Calculations with vdW-DF-cx in SIESTA determine at which biaxial strain in the (010) plane the density of Co2MoB4 (Immm) reaches 7.350 g/cm³ within 0.030 g/cm³. Calculations are available only at -3, -1.5, 0, +1.5 and +3 %.

A first run at 0 % gives 7.472 g/cm³.

The result is too high. It is known that stretching a crystal usually lowers its density, which points to +3 %. The run at +3 % gives 7.196 g/cm³.

A linear estimate from the last two runs puts the target at about +1.3 %. The nearest setting available is +1.5 %, which gives 7.332 g/cm³.

The result matches the target of 7.350 g/cm³ within tolerance, and no further runs are needed.